This section looks for one among 11 films that contain barium with an ionisation energy of 7.39 eV, within 0.20 eV. Candidates are calculated one at a time with r2SCAN in VASP 6.6.1.

The following table collects known values. It lists the band gap of each candidate, as found in earlier calculations.

```
candidate        crystal structure    film  band gap (eV)
Ba2YTaO6(110)                Fm-3m   6.0 Å            2.7
BaMgC2O6(11-20)               R-3m   7.5 Å            4.4
BaAgBi(11-20)             P6_3/mmc   4.9 Å            1.0
Ba3P4(010)                    Fdd2   4.6 Å            1.2
Ba2PCl(11-20)                 R-3m   6.9 Å            0.9
BaWO4(110)                I4_1/amd   5.7 Å            5.1
BaCd2P2(11-20)               P-3m1   4.5 Å            1.4
BaSrO2(11-20)                P-6m2   7.3 Å            1.3
BaBr2(001)                    Pnma  14.8 Å            5.0
BaCl2(111)                fluorite  12.8 Å            6.1
BaZrO3(100)                 I4/mcm   6.0 Å            4.1
```

The choice is guided by earlier results. For films that contain barium, those with a larger band gap mostly show a higher ionisation energy.

1. The search starts with BaBr2(001). It gives 6.60 eV.
2. The value is too low. So the search moves to a larger band gap. The next candidate is BaCl2(111) (6.1 eV), which gives 7.44 eV.

So this crystal meets the target of 7.39 eV. The search stops.